Goal: an ionisation energy of 3.232 eV, within 0.100 eV, among 9 films that contain strontium. One candidate per run, calculated with PBE+D3(BJ) in CP2K 2026.2. All calculations use structures relaxed earlier with PBEsol. From earlier calculations, the candidates have the following values of band gap:

| candidate | crystal structure | film | band gap (eV) |
|---|---|---|---|
| BaSrBiCl(110) | P4/mmm | 6.6 Å | 0.819 |
| SrH2(001) | – | 14 Å, H at the surface | 3.023 |
| Sr4H7Br(001) | – | 14 Å, Br at the surface | 3.270 |
| Sr4H7Cl(001) | – | 14 Å, Cl at the surface | 3.255 |
| Sr4H7F(001) | – | 14 Å, F at the surface | 3.136 |
| Sr3As4(010) | Fdd2 | 8.9 Å | 0.682 |
| SrCaF4(101) | P4/mmm | 12.9 Å | 6.668 |
| Sr2Li2TeC(100) | Pmn2_1 | 8.2 Å | 0.302 |
| SrCa2F6(100) | I4/mmm | 5.9 Å | 5.432 |

The choice is guided by earlier results for films that contain strontium: a larger band gap there mostly comes with a higher ionisation energy. Sr4H7Cl(001) comes first and gives 5.724 eV. Too high. A candidate with a smaller band gap is next, Sr2Li2TeC(100) (0.302 eV), which gives 2.315 eV. Linear estimate: band gap of about 1.096 eV. Nearest remaining candidate: BaSrBiCl(110) (0.819 eV), giving 3.304 eV. The crystal therefore meets the target 3.232 eV, which completes the search.